The aim is to find the biaxial strain in the (001) plane at which the density of FeCo3 (Cmmm) reaches 9.20 g/cm³, to within 0.03 g/cm³. This is determined from calculations with PBEsol in Quantum ESPRESSO. Results can only be obtained for -2.4, -1.2, 0, +1.2 and +2.4 %.

The first run, at 0 %, gives 9.08 g/cm³. At this stage the result is too low. It is known that stretching a crystal usually lowers its density, so the search moved to -1.2 %, which gave 9.22 g/cm³. The result is within the tolerance, and no further runs are needed.